## Memo: which of the films with (100) faces that contain phosphorus meets the wanted electron affinity

I am looking for a crystal among 9 films with (100) faces that contain phosphorus whose electron affinity is 4.47 eV, give or take 0.03 eV. Each candidate is calculated separately with PBE in VASP.

Earlier calculations give the band gap for each candidate, as follows.

```
candidate,crystal structure,film,band gap (eV)
In2AsP(100),Pmn2_1,4.3 Å,1.69
Al6Ga4As5P5(100),–,"8 Å, P at the surface",1.26
Al4GaAs2P3(100),Imm2,4.0 Å,2.10
GaIn2AsP2(100),Imm2,6.2 Å,0.64
Al5As2P3(100),Imm2,4.0 Å,2.17
Al5AsP4(100),I-4,4.4 Å,0.83
Ga2In3P5(100),I-4m2,8.2 Å,1.28
Al4Ga2As3P3(100),–,"8 Å, P at the surface",1.23
Al2InP3(100),Imm2,8.0 Å,1.51
```

Earlier results for films with (100) faces that contain phosphorus show that those with a larger band gap mostly have a smaller electron affinity. This relation guides the choice among the candidates.

The first candidate is Al4GaAs2P3(100), with an electron affinity of 3.67 eV. That is too low, so the next candidate should have a smaller band gap. I chose Al5AsP4(100), whose band gap is 0.83 eV. It gives 4.64 eV. A straight line through the last two results puts the target at a band gap of about 1.05 eV. Of the remaining candidates, Al4Ga2As3P3(100) comes nearest (1.23 eV), and it gives 4.19 eV. Search status: ended without a candidate. The guiding rule, applied to the results so far, places the wanted band gap between 0.83 eV and 1.23 eV. None of the candidates I have not yet tried lies in that window. For reference, the closest value I obtained was 4.64 eV, for Al5AsP4(100).